The target is a lattice parameter a of 4.130 Å ± 0.002 Å for Ba2NbInO6 (P4/mmm). The required pressure is found from r2SCAN runs in GPAW. Calculations are available only at 0, 1.5, 3 and 4.5 GPa.

We begin at 0 GPa and obtain 4.142 Å. Because pressure usually shortens the lattice parameters, a value that is too high points to 3 GPa. It gives 4.120 Å. From a straight line through the last two points, the target lies near 1.6 GPa. The run at 1.5 GPa, closest to it, yields 4.131 Å. With this result within tolerance, the search for 4.130 Å ends.